Looking for an effective hole mass of 0.64 mₑ within 0.07 mₑ among 15 crystals that contain tin, calculating one candidate at a time with r2SCAN in the unnamed code. For a start, here is the minimum direct gap of each candidate from earlier calculations.

```
candidate                   minimum direct gap (eV)
CdSi2SnO7 (C2)                                 3.82
Mg2GeSnS6 (R3)                                 1.69
HfSi2SnO8 (Cmmm)                               3.63
HfTiNi2Sn2 (Pmn2_1)                            0.52
Zr2Sn3O10 (Cmmm)                               3.10
ZrHf2SnSe8 (I-42m)                             1.07
CsSnBr3 (cubic perovskite)                     0.69
HfSnS4 (P2_1/m)                                1.01
RbKSn2O3 (R-3m)                                1.41
GeSn4Te5 (I4)                                  0.66
Mg2SiSnN4 (I-4)                                2.96
Si11Sn (R3)                                    1.13
SrCdSn2P4 (I-4)                                0.63
MgSnPb2Te4 (P2/m)                              0.61
Zr2HfSnSe2O6 (Fmm2)                            2.12
```

Among crystals that contain tin, a larger minimum direct gap mostly goes with a larger effective hole mass in earlier results. We use that to guide the choice.

First candidate: Zr2Sn3O10, with an effective hole mass of 1.76 mₑ.

Since the value exceeds the target, the next candidate is HfSnS4, whose minimum direct gap is smaller at 1.01 eV. Its result is 1.03 mₑ.

The last result is above the target, so the search moves to a smaller minimum direct gap. HfTiNi2Sn2, with 0.52 eV, gives 0.68 mₑ.

Good enough. HfTiNi2Sn2 comes out at 0.68 mₑ, so we stop here after three runs.